# Searching among crystals of space group R3 that contain silicon for a crystal with a chosen elastic constant C12

Target for this search: an elastic constant C12 of 144 GPa, within 3 GPa, among 12 crystals of space group R3 that contain silicon. Candidates are calculated in turn with PET-OMat-S in UPET. Earlier calculations already provide formation energy for all candidates, summarised in this table.

```
candidate   formation energy (eV/atom)
Si11C                             0.09
Si3Pb3N8                          0.21
Si3Ge3N8                         −0.54
Ru4SiSn3                         −0.09
FeCo3Si3Ge                       −0.47
Mn4SiGe3                         −0.21
CrCo3Si4                         −0.47
Co7NiSi8                         −0.60
Fe3RuSi4                         −0.52
FeCu3Si4                          0.05
Co3RuSi3Ge                       −0.49
MnCrIr6Si8                       −0.51
```

Guiding the choice is a rule from earlier results for crystals of space group R3 that contain silicon: as formation energy rises, elastic constant C12 mostly falls. A first calculation on Co3RuSi3Ge yields 130 GPa. Since the result is too low, Co7NiSi8 is chosen next for its lower formation energy of −0.60 eV/atom, and it gives 144 GPa. With this result the crystal that was looked for has been found.